We want the biaxial strain in the (100) plane at which W2SeS3 (Cm) has an effective hole mass of 0.77 mₑ. A tolerance of 0.01 mₑ is allowed. The runs use rev-vdW-DF2 in CP2K. The crystal structures were relaxed beforehand with r2SCAN+D3(BJ). The setting is limited to a fixed set. It can take -1.2, 0, +1.2 and +2.4 %, and nothing in between.

Starting at +1.2 % gives 0.66 mₑ.

The value is too low. We do not yet know the direction, so we try -1.2 %. This gives 0.77 mₑ.

That is close enough to 0.77 mₑ. We stop here.